## Worked exercise: searching crystals with the wurtzite structure for a given volume per atom

Problem: among 9 crystals with the wurtzite structure, find one with a volume per atom within 0.6 Å³ of 19.1 Å³. Method: RPBE+D3(BJ), in GPAW, calculating one candidate after another.

To guide the search, we use the mean atomic mass of each candidate, which is already available:

| candidate | mean atomic mass (u) |
|---|---|
| AlN | 20 |
| InAs | 95 |
| SiC | 20 |
| CdSe | 96 |
| CdS | 72 |
| ZnS | 49 |
| ZnO | 41 |
| GaAs | 72 |
| GaP | 50 |

For crystals with the wurtzite structure, earlier results suggest that the volume per atom tends to be larger when the mean atomic mass is higher. We let this guide the search.

For the first candidate, SiC, we obtain a volume per atom of 9.7 Å³. The value falls short, which points to a crystal with a higher mean atomic mass. For CdS (mean atomic mass 72 u) the calculation yields 23.2 Å³. From a straight line through the last two results we estimate a mean atomic mass of 56 u. The nearest candidate left is GaP, with 50 u, giving 19.1 Å³. That matches the target of 19.1 Å³, and the search is complete.